Sought is the one among 11 crystals of space group P-43m whose elastic constant C12 equals 50 GPa within 1 GPa. Each candidate is calculated in turn with Stillinger-Weber using LAMMPS. The table below lists the volume per atom of each candidate, taken from earlier calculations.

| candidate | volume per atom (Å³) |
|---|---|
| CdHg3Te4 | 33.77 |
| Zn3CdSe4 | 23.90 |
| ZnCd3Se4 | 26.40 |
| Hg4Te3Se | 32.25 |
| Zn4Te3Se | 26.89 |
| Cd3HgSe4 | 27.80 |
| Cd4Te3Se | 32.33 |
| ZnCd3Te4 | 32.52 |
| Zn4TeSe3 | 24.31 |
| Zn3CdTe4 | 29.68 |
| Hg4TeSe3 | 29.48 |

Guiding the choice is a trend seen in earlier results for crystals of space group P-43m: a larger volume per atom mostly goes with a lower elastic constant C12. First comes Zn3CdTe4, whose elastic constant C12 comes out as 42 GPa. Too low. Moving to a smaller volume per atom, the next choice is Zn4Te3Se (26.89 Å³), which yields 51 GPa. That is close enough to 50 GPa, so the search stops after two runs.